Target: an effective hole mass of 0.42 mₑ, with a tolerance of 0.01 mₑ, from a pool of 9 crystals that contain phosphorus. We calculate candidates one by one with revPBE in GPAW. Before these calculations, the structures had been relaxed with PBE. The table shows the band gap of every candidate, taken from earlier calculations.

| candidate | structure | band gap (eV) |
|---|---|---|
| Al4SbAs2P | P-42m | 0.7 |
| Ga6Sb2AsP3 | C2 | 0.3 |
| Al5GaP6 | Cm | 1.9 |
| AlB2SbP2 | P3m1 | 0.6 |
| Na6SbPS8 | P-4 | 1.8 |
| B4SbAs2P | P-42m | 0.9 |
| Al2In3P5 | Imm2 | 1.3 |
| BaSrMg4P4 | P-3m1 | 1.3 |
| Al4Sb2AsP | Cm | 1.0 |

Among crystals that contain phosphorus, a larger band gap has mostly gone with a larger effective hole mass in earlier results. That guides which candidate we try.

First up is Al4Sb2AsP, which gives 0.22 mₑ. Below the target, so a larger band gap is next: Al2In3P5 with 1.3 eV. Result: 0.42 mₑ. That is close enough to 0.42 mₑ. This crystal is the answer, and the search took two runs.